# Adjusting the biaxial strain in the (001) plane to set the mean nearest-neighbour distance of Al4As3P (Pmm2)

We seek the biaxial strain in the (001) plane at which Al4As3P (Pmm2) has a mean nearest-neighbour distance of 2.3957 Å, to within 0.0010 Å, and determine it with r2SCAN calculations in VASP. We are restricted to the settings -2.4, -1.6, -0.8 and 0 %, since these are the only ones for which calculations can be run.

The search starts at 0 %, where the calculation gives 2.4163 Å. The value so far is too high. Since stretching a crystal usually moves its atoms apart, the next setting lies on the side that corrects this, and it is -0.8 %. It gives 2.4095 Å. A linear estimate from the last two runs places the target near -2.42 %. We take the nearest available setting, -2.4 %, and obtain 2.3962 Å. With this result inside the tolerance, the search is complete. It took three runs.